**Finding the thickness of a film with (110) faces at which ZnO (zinc blende) reaches a target mean nearest-neighbour distance**

At what thickness of a film with (110) faces is the mean nearest-neighbour distance of ZnO (zinc blende) equal to 1.967 Å, within 0.002 Å? We answer with MACE-MPA-0 runs in MACE 0.3.16. We may compute the crystal at 6.4, 8, 9.7 and 11.3 Å and at no other setting.

We begin at 8 Å and obtain 1.952 Å. Too low. A single run does not tell the direction, so we try 6.4 Å as well and get 1.936 Å. That went the wrong way, so the next setting is 11.3 Å, across from the earlier runs. It yields 1.966 Å. This is within the tolerance, and the search stops here, after three runs.